## Selecting from crystals of space group I4/mmm by band gap

We have 9 crystals of space group I4/mmm and want one with a band gap of 3.35 eV, within 0.10 eV. The band gap is calculated for one candidate at a time, with HSEsol using the unnamed code. These calculations start from structures that had been relaxed with PBEsol, not with the method used for the values themselves. We start from the mean atomic mass, which is known for all candidates. It is listed here:

```
candidate,mean atomic mass (u)
BaMn2Sn2,96.9
V8Cr,51.1
Mg3Zn2O5,28.4
Li3SbO4,25.8
Nb7W,104.3
Ba3In2O6,67.1
KAgO,54.3
C,12.0
CaCo2Si2,42.8
```

Earlier results for crystals of space group I4/mmm show that those with a higher mean atomic mass mostly have a smaller band gap, and this guides the choice of candidates. The search starts with KAgO, which gives 2.90 eV. As the value falls short of the target, a crystal with a lower mean atomic mass is chosen next. This is CaCo2Si2, at 42.8 u, and the result is 0.00 eV. Contrary to the rule of thumb, CaCo2Si2 takes us further from the target. This shows that the mean atomic mass is not the only thing that matters, and we go on. As the value falls short of the target, a crystal with a lower mean atomic mass is chosen next. This is C, at 12.0 u, and the result is 3.38 eV. This matches the target within the tolerance, so this crystal is the one we were looking for.